Calculations with LDA, run in GPAW 26.7.0, are used to find the pressure at which Sb (R-3m) has a lattice parameter c of 10.88 Å to within 0.01 Å. Only the following settings can be calculated: 0, 0.5, 1 and 2 GPa.

A first run at 0 GPa yields 10.91 Å.

So far the value is too high. It is known that pressure usually shortens the lattice parameters. Accordingly, 1 GPa is tried next and gives 10.79 Å.

Since the results at 0 GPa and 1 GPa bracket the target, 0.5 GPa is tried next and gives 10.84 Å.

Neither 0 GPa nor 0.5 GPa, adjacent among the available settings, lands within the tolerance of the target value, though 10.88 Å lies between their results. Closest: 0 GPa, giving 10.91 Å. Interpolating linearly gives roughly 0.21 GPa.